B2PN (Cm): the biaxial strain in the (001) plane that gives a band gap of 0.42 eV within 0.02 eV is sought. Each run uses PBEsol in GPAW 26.7.0. We can compute at -1.5, -0.75, 0, +0.75 and +1.5 %, and at no setting in between.

The starting run, at 0 %, yields 0.66 eV. The value is above target. To find the direction, a second run at -0.75 % gives 0.55 eV.

The last two runs put the target at about -1.64 % on a straight line. The closest setting, -1.5 %, gives 0.43 eV. Close enough to the target of 0.42 eV. Search finished.